### Adjusting the share of Na replaced by Li to reach a set density in Na5ReO6 (C2/m)

Using SevenNet-0 in SevenNet, we determined the share of Na replaced by Li required for the density of Na5ReO6 (C2/m) to equal 4.87 g/cm³ within 0.02 g/cm³. Runs are available at 0, 40, 80 and 100 % and at no other settings.

The first run was performed at 40 % and gave 4.50 g/cm³.

With the value too low and only one run available, the direction was uncertain, so a second calculation was carried out at 100 %. It gave 4.86 g/cm³. The result is within the tolerance, and no further runs were needed. In total the search took two runs.